Selecting from point defects in crystals that contain nitrogen by defect formation energy

We look for a crystal with a defect formation energy of 8.4 eV within 0.3 eV among 12 point defects in crystals that contain nitrogen. Each candidate gets its own PBE calculation in VASP 6.6.1.

From earlier calculations we already know the outward shift of the neighbours of every candidate. The table collects these values.

| candidate | crystal structure | defect | mean outward shift of neighbours (Å) |
|---|---|---|---|
| WMoN2 | Cmce | N vacancy (next to 4 Mo and 2 W), cell of 31 atoms | 0.02 |
| ZrTiN2 | P4/mmm | Ti-on-Zr antisite, cell of 32 atoms | −0.05 |
| Ta2N | P-31m | N vacancy (site 2 of 2), cell of 26 atoms | 0.00 |
| Na3BN2 | P2_1/c | Na vacancy (11-fold site), cell of 23 atoms | 0.05 |
| YSc6InN8 | Cmmm | N vacancy (next to 2 In and 4 Sc), cell of 31 atoms | 0.04 |
| ScGaInN3 | P3m1 | In-on-Ga antisite, cell of 24 atoms | 0.14 |
| Al2GaN3 | R3 | Al vacancy (site 1 of 2), cell of 47 atoms | 0.20 |
| ZrHf3Nb2N6 | P3m1 | Nb vacancy (site 1 of 2), cell of 35 atoms | 0.02 |
| YSc2InN4 | I-4m2 | Sc vacancy (site 2 of 2), cell of 31 atoms | 0.19 |
| ZrHfTi2N4 | I-4m2 | N vacancy (next to 1 Hf, 3 Ti and 2 Zr), cell of 31 atoms | 0.05 |
| ScInN2 | R-3m | Sc vacancy, cell of 27 atoms | 0.18 |
| Zr3HfN4 | I4/mmm | Zr-on-Hf antisite, cell of 32 atoms | 0.04 |

Among point defects in crystals that contain nitrogen, a larger outward shift of the neighbours mostly goes with a higher defect formation energy, according to earlier results. This guides our choice of candidates. The first candidate is the In-on-Ga antisite in ScGaInN3, and its defect formation energy comes out as 0.8 eV. The result falls short of the target. Next comes the Al vacancy in Al2GaN3, whose outward shift of the neighbours is larger at 0.20 Å, and it yields 9.0 eV. Fitting a straight line to the last two results places the target at an outward shift of the neighbours of about 0.20 Å. The Sc vacancy in YSc2InN4, at 0.19 Å, is the closest of those left, and its result is 8.6 eV. The result satisfies the target 8.4 eV, so the search ends here. It takes three runs.